### Search over strain along [11-20] under uniaxial stress for a target volume per atom of CoNiCu (P3m1)

The aim is to find the strain along [11-20] under uniaxial stress at which CoNiCu (P3m1) has a volume per atom of 11.160 Å³, within 0.008 Å³. Each run is a MACE-MPA-0 calculation in MACE 0.3.16. The choice of setting is restricted to -2.4, -1.6, -0.8 and 0 %.

Starting at 0 % gives 11.256 Å³. The result so far is too high, and stretching a crystal usually gives it more volume. This points to −0.8 %. Result: 11.217 Å³.

The last two results, joined by a straight line, reach the target at about −1.97 %. At −1.6 %, the nearest available setting, the result is 11.177 Å³. The direction was right, but the step was too short. Continuing to −2.4 % gives 11.135 Å³. Result: no setting within tolerance. Best available is −1.6 % at 11.177 Å³. The target of 11.160 Å³ falls between −2.4 % and −1.6 %, and a linear fit between them gives about −1.92 %.

For reference, the runs described so far, in the order they were made:

```json
[
  {"strain (%)": 0, "volume per atom (Å³)": 11.256},
  {"strain (%)": -0.8, "volume per atom (Å³)": 11.217},
  {"strain (%)": -1.6, "volume per atom (Å³)": 11.177},
  {"strain (%)": -2.4, "volume per atom (Å³)": 11.135}
]
```